Here the aim is to adjust the biaxial strain in the (001) plane until the in-plane stress of MgZnCd2Se4 (I-4) comes within 0.100 GPa of -0.617 GPa. Each run is a calculation with PBE in VASP 6.6.1. The calculations can be carried out only at the following settings: -2.4, -1.2, +1.2 and +2.4 %.

Our starting point is +1.2 %, which gives 0.549 GPa.
The current value is too high. From physics we expect the following: more stretching needs more tensile stress. Following this, we continue with -2.4 % and obtain -1.300 GPa.
The last two runs define a straight line, which crosses the target at approximately -1.1 %. At the nearest available setting, -1.2 %, we obtain -0.638 GPa.
This lies within the tolerance, and we stop the search at this point.